Searching point defects in crystals that contain magnesium for a target maximum gap near the Fermi level

Target: a maximum gap near the Fermi level of 1.9 eV, within 0.1 eV. Candidates: 9 point defects in crystals that contain magnesium. Method: HSE06 in VASP, one candidate per run. The distance to the site's neighbours of every candidate is known from earlier calculations:

\begin{tabular}{lrrr}
\hline
candidate & crystal structure & defect & mean distance to neighbours (Å) \\
\hline
MgZnSe2 & Cm & Al-doped, +0.8\% biaxial strain in the (10-10) plane, cell of 32 atoms & 2.46 \\
MgHgTe2 & I-42d & Cl-doped, cell of 40 atoms & 3.12 \\
MgPSe3 & – & Bi-doped, sheet, cell of 40 atoms & 2.58 \\
MgCu2GeTe4 & I-42m & 5\% As & 2.43 \\
MgZnO2 & I-42d & 25\% Li, +0.75\% biaxial strain in the (001) plane & 2.01 \\
Li2Mg2BiAs & P-4m2 & 25\% Sn & 2.83 \\
Ba2MgAs2 & Cmc2\_1 & Sr-doped, cell of 30 atoms & 3.28 \\
Mg2AlAgS4 & I-42m & Fe-doped, cell of 64 atoms & 2.39 \\
Mg2PN3 & Cmc2\_1 & 25\% As & 1.78 \\
\hline
\end{tabular}

Within point defects in crystals that contain magnesium, earlier results indicate that the maximum gap near the Fermi level is mostly smaller where the distance to the site's neighbours is larger. This guides which candidate comes next.

The first run, on Bi-doped MgPSe3, yields 1.3 eV. The value falls short of the target, which points to a smaller distance to the site's neighbours. Fe-doped Mg2AlAgS4, with 2.39 Å, gives 3.3 eV. By a linear estimate from the last two results, the target lies near a distance to the site's neighbours of 2.52 Å. The closest candidate left is Al-doped MgZnSe2 (2.46 Å), which yields 2.4 eV. After three runs, the search stops without a result. The results and the search rule place the wanted distance to the site's neighbours between 2.46 Å and 2.58 Å. None of the untried candidates lies in this interval. The nearest value came from Al-doped MgZnSe2: 2.4 eV.